Goal: a volume per atom of 9.821 Å³ (within 0.030 Å³) for Sc3Al2N5 (R-3m), reached by changing the biaxial strain in the (0001) plane. Calculations were done with PBEsol in Quantum ESPRESSO. The possible settings were -1.2, 0, +1.2 and +2.4 %, and runs were restricted to these.

A first run was made at 0 % and gave 10.018 Å³. Because stretching a crystal usually gives it more volume and the last result was too high, the next setting followed directly: −1.2 %. Its run gave 9.825 Å³. The target was met at −1.2 % with 9.825 Å³.